The question is which of 9 crystals of space group Immm reaches a band gap of 2.4 eV within 0.2 eV. Calculations with PBE+D3(BJ) in CP2K address one candidate at a time. All crystal structures come from a prior relaxation with PBEsol. The table lists the mean atomic mass of each candidate, known beforehand.

```
candidate,mean atomic mass (u)
SiSn3O8,42.68
Mg3ZnF8,24.19
Al6GaIn,43.30
Mg6SnTe3S4,55.40
MgZn3F8,31.04
Mg3Zn2O5,28.37
GeSn3O8,46.40
Al3Cu2,41.61
Ba2CuO3,64.37
```

The choice relies on earlier results for crystals of space group Immm: where the mean atomic mass is higher, the band gap is mostly smaller.

1. The search begins with Al6GaIn, which gives 0.0 eV.
2. Below target. Mg3Zn2O5, whose mean atomic mass is lower at 28.37 u, gives 2.3 eV.

This is the crystal that was sought. The search ends.